Which share of Al replaced by Ti gives Al2O3 (R-3c) the density we want?

Using PBEsol in GPAW, I look for the share of Al replaced by Ti at which the density of Al2O3 (R-3c) equals 3.907 g/cm³, within 0.040 g/cm³. For this exercise, runs are possible at 0, 25, 50, 75 and 100 % only.

I start at 100 % and get 4.665 g/cm³. Too high on the first run, at a setting that cannot be pushed further: so the remaining candidates all lie on one side. The next run uses 75 % and gives 4.483 g/cm³. I moved in the right direction but fell short, so the next run is at 25 %, further on. It gives 4.083 g/cm³. By a straight line through the two most recent points, the target lies at about 3 %. At 0 %, the closest setting I can use, I get 3.913 g/cm³. Close enough: the search finishes here, after four runs in total.

The following table gathers the runs described above, listed in the order I ran them.

| share replaced (%) | density (g/cm³) |
|---|---|
| 100 | 4.665 |
| 75 | 4.483 |
| 25 | 4.083 |
| 0 | 3.913 |